## Finding the biaxial strain in the (001) plane at which RbMg2AsSe (I-4m2) reached a chosen band gap

In this example we wanted to know at which biaxial strain in the (001) plane the band gap of RbMg2AsSe (I-4m2) reached 0.607 eV, within 0.009 eV. We answered this with PBEsol+D3 calculations in SIESTA. We restricted ourselves to -1.5, -1, -0.5 and 0 %, because no calculations could be carried out at any other setting.

We began with a run at 0 %, which gave 0.580 eV. We had started at one end of the range, and the result there was already too low. Because no setting lay further out on that side, the search could only continue in the other direction. The next run used -1 % and returned 0.667 eV. We drew a straight line through the last two results. It crossed the target at about -0.31 %, so we ran the nearest available setting, -0.5 %, and got 0.623 eV. The search ended without a setting that worked. The target of 0.607 eV lay between the results for -0.5 % and 0 %, which were neighbours among the available settings, but neither result was within the tolerance. The closer one was -0.5 %, with 0.623 eV. A straight line between the two results reached the target at about -0.31 %.